The question was at which share of Nb replaced by Hf the volume per atom of Nb3B2 (P4/mbm) came to 14.34 Å³, within 0.09 Å³. This was answered by PET-OMat-S calculations in UPET 0.3.1. We could run the calculations at 0, 16.7, 50, 83.3 and 100 %, and at no other settings.

First run at 100 %: 14.62 Å³. The first run had used a setting at one end of the range, and its result was too high. Only settings on one side were left, so 50 % came next. It gave 13.68 Å³. Fitting a straight line to the last two runs gave about 85 %. The closest setting on hand, 83.3 %, was run next and gave 14.32 Å³. The search ended here, since the result was inside the tolerance. Total: three runs.